### Which biaxial strain in the (001) plane gives the wanted minimum direct gap for PbS (rock salt)

Question: at which biaxial strain in the (001) plane does the minimum direct gap of PbS (rock salt) come to 0.715 eV, within 0.020 eV? I answer it with G0W0@PBE calculations in ABINIT 10.8.3. The structures were relaxed beforehand with r2SCAN. I can only run the calculation at -1.5, 0, +1.5 and +3 %.

Starting point +3 %. Result: 0.887 eV.
Since the first run sat at an extreme setting and gave too high a value, only one direction is left to search. The next run used +1.5 %. It gave 0.811 eV.
From a straight line through the last two runs: about -0.4 %. Next run at 0 %, the closest I can use. Result: 0.708 eV.
That is within the tolerance, so I stop here.

For reference, I list the runs above in chronological order.

```
strain (%)  minimum direct gap (eV)
3                             0.887
1.5                           0.811
0                             0.708
```